Here we search 13 manganese-doped crystals for a change in volume per atom of -0.461 %, to within 0.080 %. Each candidate is calculated in turn with rVV10, using the unnamed code.

Earlier calculations already give the distance to the site's neighbours of each candidate:

| candidate | crystal structure | defect | mean distance to neighbours (Å) |
|---|---|---|---|
| SiTe2 | CdI2 type | Mn-doped, cell of 27 atoms | 2.6912 |
| MoTe2 | P6_3/mmc | Mn-doped, cell of 24 atoms | 2.6765 |
| Bi2Te3 | R-3m | Mn-doped, cell of 35 atoms | 2.8930 |
| GeSe | Pnma | Mn-doped, cell of 32 atoms | 2.5696 |
| WS2 | P6_3/mmc | Mn-doped, cell of 24 atoms | 2.3471 |
| ScInTe3 | Cmc2_1 | Mn-doped, cell of 30 atoms | 2.8872 |
| MgZn2Hg3O6 | P3m1 | Mn-doped, cell of 36 atoms | 1.9302 |
| GeSb2Te4 | R3m | Mn-doped, cell of 28 atoms | 2.9363 |
| SnS2 | P6_3mc | Mn-doped, cell of 54 atoms | 2.4209 |
| InSe | R3m | Mn-doped, cell of 28 atoms | 2.5560 |
| Sb2Te2Se | R-3m | Mn-doped, cell of 35 atoms | 2.7814 |
| TiSe2 | CdI2 type | Mn-doped, cell of 27 atoms | 2.5225 |
| CrCl3 | R-3 | Mn-doped, cell of 32 atoms | 2.3279 |

The choice is guided by a trend seen earlier for manganese-doped crystals: those with a larger distance to the site's neighbours tend to have a smaller change in volume per atom.

We start with Mn-doped InSe. Its change in volume per atom comes out at -1.306 %.

The result is below the target. Moving to a smaller distance to the site's neighbours, we try Mn-doped CrCl3 (2.3279 Å), which gives -0.505 %.

That matches -0.461 % closely enough, so this crystal is the one.